## Reaching a target Debye temperature in BeSe (zinc blende) by adjusting the share of Be replaced by Mn

At what share of Be replaced by Mn does the Debye temperature of BeSe (zinc blende) come to 181.7 K, within 10.0 K? Calculations with PBEsol in VASP 6.6.1 answer this. The available settings are limited to 0, 25, 50, 75 and 100 %.

Starting at 25 %, the result is 342.6 K. Since the value is too high and one run shows no direction, we add a run at 75 %. It comes out at 230.8 K.

Drawing a straight line through the last two results, we expect the target near 97 %. We take the closest available setting, 100 %, and get 187.0 K. This is close enough to the target, and no further runs are needed.